### Mean nearest-neighbour distance of CsGa7 (R-3m) as a function of strain along [1-100] under uniaxial stress

Aim: find the strain along [1-100] under uniaxial stress at which CsGa7 (R-3m) has a mean nearest-neighbour distance of 2.671 Å, within 0.001 Å. Method: PET-OMAD-S, run in UPET 0.3.1. Runs are possible only at -4.5, -3, -1.5 and 0 %.

First run at -1.5 %: the result is 2.691 Å. So far the result is too high. It is known that stretching a crystal usually moves its atoms apart. The search therefore moves to -4.5 %, which gives 2.671 Å. This lies close enough to the target of 2.671 Å, and the search stops after two runs.